I am looking for a crystal among 9 crystals that contain germanium whose elastic constant C11 is 350.2 GPa, give or take 9.0 GPa. Each candidate is calculated separately with PBEsol in the unnamed plane-wave code.

The candidates and their volumes per atom, taken from earlier calculations, are listed below.

```
candidate	volume per atom (Å³)
Si11Ge (P3m1)	20.24
AlFe6Ge2 (P-62m)	11.81
Ge3C5 (P-43m)	10.11
Mn3Ge2Pb (P6/mmm)	15.77
SrNiGe3 (I4mm)	18.58
TaNbGe (P3m1)	17.75
Cd2SiGeAs4 (I-4)	24.30
MoGeO2 (R-3m)	11.68
ZnNiGe2 (P-3m1)	15.46
```

Earlier results for crystals that contain germanium show that those with a larger volume per atom mostly have a lower elastic constant C11. This relation guides the choice among the candidates.

1. I began with AlFe6Ge2. Its elastic constant C11 comes out as 250.8 GPa.
2. Below the target, so next comes Ge3C5, whose volume per atom is smaller at 10.11 Å³. It gives 405.4 GPa.
3. The straight line through the last two results meets the target near a volume per atom of 10.72 Å³, so I ran MoGeO2, whose volume per atom of 11.68 Å³ is the closest left. It gives 308.2 GPa.

After three runs, I have no candidate to propose. The results and the rule I followed point to a volume per atom between 10.11 Å³ and 11.68 Å³ for the wanted crystal, yet every untried candidate lies outside that range. Of the crystals computed, MoGeO2 came closest, with 308.2 GPa.